Finding the pressure at which Sn3PbO4 (Cm) reaches a target band gap

Which pressure gives Sn3PbO4 (Cm) a band gap of 2.42 eV, to within 0.01 eV? This is determined by calculations with GLLB-SC in GPAW 26.7.0. The structures used here come from an earlier relaxation with rev-vdW-DF2. Only the settings 0, 0.5, 1 and 2 GPa are available for runs.

Run 1, at 0 GPa: 2.55 eV. Too high at the extreme setting, so the next run moves inward. At 1 GPa the result is 2.42 eV. This matches the target within tolerance. Two runs in total.